The question was at which thickness of a hydrogen-capped film with (110) faces SiGe (zinc blende) would have an ionisation energy of 4.47 eV, to within 0.02 eV. Calculations with PBE in VASP were used to answer it. The only settings at which runs could be carried out were 4, 7.9, 11.9 and 15.8 Å.

The first setting tried was 11.9 Å, and the result was 4.51 eV.

The value was above the target. Since one run could not show the direction, a second run was made at 15.8 Å, which gave 4.47 eV.

This met the target of 4.47 eV within the tolerance, so the search was complete.